To find a crystal among 12 crystals that contain nitrogen whose band gap equals 2.99 eV within 0.10 eV, we calculated the band gap candidate by candidate using HSE06@PBE in GPAW. All calculations were performed on structures that had previously been relaxed with PBEsol. The mean atomic mass of each candidate is already known and is listed in the following table.

```
candidate          mean atomic mass (u)
Rb2Se2SN2O3 (Pm)                   43.7
Ga3P2N (Cc)                        47.5
BeSiN2 (Pna2_1)                    16.3
In4N3Cl3 (Cm)                      60.8
Al2GaP2N (I-4m2)                   33.3
ZrZnAl2N4 (Pm)                     33.3
HfSi2N4 (I-42d)                    41.5
InBN2 (R-3m)                       38.4
Zn3AlGaN4 (Cc)                     38.8
Ge2SiN4 (spinel)                   32.8
Ca2NF (P-3m1)                      28.3
AlGa2In2N5 (Imm2)                  46.6
```

The choice of candidates was guided by earlier results for crystals that contain nitrogen, in which a higher mean atomic mass mostly goes together with a smaller band gap.

The first candidate, AlGa2In2N5, gives a band gap of 2.00 eV. This is below the target, so we turned to a crystal with a lower mean atomic mass, namely Zn3AlGaN4 (38.8 u), which gives 2.05 eV. The value falls short of the target, and we therefore selected Ge2SiN4, whose mean atomic mass of 32.8 u is lower. Its calculation gives 2.94 eV. This crystal is therefore the one sought, and the search ended after three runs.